### A search over crystals that contain carbon for a chosen value of volume per atom

Our task is to find, among 11 crystals that contain carbon, a crystal whose volume per atom is 14.1 Å³, within 0.3 Å³. Each candidate is calculated in turn with PBE+U, using VASP. Before any calculation, we already know the mean atomic mass of each candidate, as listed below.

| candidate | mean atomic mass (u) |
|---|---|
| Gd6Mg17Sn6C (Fm-3m) | 69.37 |
| EuOs2C2 (Fddd) | 111.29 |
| Eu2CoC4 (Ibam) | 58.70 |
| Eu2Ga2Fe15C3 (R-3m) | 59.87 |
| Eu5Mn2C6 (R-3m) | 72.44 |
| Cs3V3C2O12 (P-62m) | 38.38 |
| Li2FeC2O6 (P2_1/c) | 17.25 |
| GdCrB3C (Pbam) | 42.28 |
| Gd3NiPt6C2 (P6_3/mmc) | 143.75 |
| Gd2Zn3Fe14C2 (C2/m) | 62.69 |
| EuGe6C8 (Imm2) | 45.59 |

For crystals that contain carbon, earlier results suggest that mean atomic mass and volume per atom mostly rise together. A candidate with a higher mean atomic mass is therefore likely to have a larger volume per atom, and we choose accordingly.

First we calculate Eu2CoC4 and find 15.5 Å³. This is too high, so we turn to a crystal with a lower mean atomic mass: EuGe6C8, whose mean atomic mass is 45.59 u. It gives 14.2 Å³. At 14.2 Å³, EuGe6C8 meets the target of 14.1 Å³. This ends the search after two runs.